A target density among crystals that contain silicon

Problem: which of 13 crystals that contain silicon has a density of 2.0 g/cm³, within 0.3 g/cm³? The density is calculated with PBE in VASP 6.6.1, one candidate at a time. The mean atomic mass is already known for each candidate and is listed below.

```json
[
  {"candidate": "Ir4Si3Ge (R3)", "mean atomic mass (u)": 116},
  {"candidate": "Ni3PtSi3Ge (Pm)", "mean atomic mass (u)": 66},
  {"candidate": "NaSiNO (R3m)", "mean atomic mass (u)": 20},
  {"candidate": "SrGaNi2Si (I4mm)", "mean atomic mass (u)": 61},
  {"candidate": "Cs2Li2SiO4 (P-1)", "mean atomic mass (u)": 41},
  {"candidate": "Co2SiSn (Imm2)", "mean atomic mass (u)": 66},
  {"candidate": "ScTaSi2O8 (I-4)", "mean atomic mass (u)": 34},
  {"candidate": "HfTi2V2Si3 (Pmmm)", "mean atomic mass (u)": 58},
  {"candidate": "YAlCo3Si (P-6m2)", "mean atomic mass (u)": 53},
  {"candidate": "Cd2SiGeN4 (Pc)", "mean atomic mass (u)": 48},
  {"candidate": "SiGeO4 (P2_12_12)", "mean atomic mass (u)": 27},
  {"candidate": "Co3W3Si2Ge (P-6)", "mean atomic mass (u)": 95},
  {"candidate": "TaSi4C5 (R3m)", "mean atomic mass (u)": 35}
]
```

Within crystals that contain silicon, earlier results show that candidates with a higher mean atomic mass mostly have a higher density. The next candidate is chosen accordingly. Cd2SiGeN4 is calculated first and gives 6.2 g/cm³. Too high, so a lower mean atomic mass is chosen: NaSiNO, at 20 u. Result: 1.9 g/cm³. This crystal meets the target 2.0 g/cm³ within the tolerance, so it is the one sought. The search ends after two runs.